A crystal with a chosen maximum zone-centre phonon frequency without LO shift among crystals that contain aluminium

Task: among 12 crystals that contain aluminium, find one with a maximum zone-centre phonon frequency without LO shift of 688.31 cm⁻¹, within 10.00 cm⁻¹. Method: r2SCAN+D3(BJ)-ATM. Program: the unnamed code. One candidate per run.

The candidates and their bulk modulus, as known from earlier calculations, are as follows.

| candidate | bulk modulus (GPa) |
|---|---|
| Ba2AlSbO6 (P4/mmm) | 160 |
| La2YAl3O9 (P-3m1) | 218 |
| Ba2NbAlO6 (P4/mmm) | 173 |
| AlAs (wurtzite) | 78 |
| TiAl2Ag (P4/mmm) | 121 |
| Al3AsP2 (P3m1) | 87 |
| Al3AsP2 (Imm2) | 88 |
| Al2InSbP2 (P3m1) | 71 |
| AlP (wurtzite) | 93 |
| Al2PN (R3m) | 125 |
| ScAlO3 (R3c) | 198 |
| Al2SbAs (P3m1) | 65 |

Earlier results for crystals that contain aluminium show a trend. Those with a higher bulk modulus mostly have a higher maximum zone-centre phonon frequency without LO shift. This guides the choice of candidates.

1. Run 1 is for La2YAl3O9. It gives 823.75 cm⁻¹.
2. The last result is too high, so the search moves to a lower bulk modulus. Ba2NbAlO6 (173 GPa) gives 690.73 cm⁻¹.

This is the crystal we were looking for. No further candidate is needed.